For AlN (wurtzite), we look for the strain along [11-20] under uniaxial stress at which the minimum direct gap comes to 4.34 eV, allowing 0.01 eV either way. We use PBE in CP2K for each calculation. The crystal structures themselves come from an earlier relaxation with PBEsol, a separate method. For this question, the runs are limited to -2.25, -1.5, -0.75 and 0 %. Other settings cannot be computed here.

At -0.75 %, the first calculation gives 4.24 eV. That is too low, and one run alone does not tell us which way to go, so we make a second run at 0 %. It gives 4.18 eV. The linear estimate from the last two runs is about -2.00 %. The closest setting we can use is -2.25 %, which gives 4.34 eV. Good, that lies within the tolerance of the target value. The search ends here.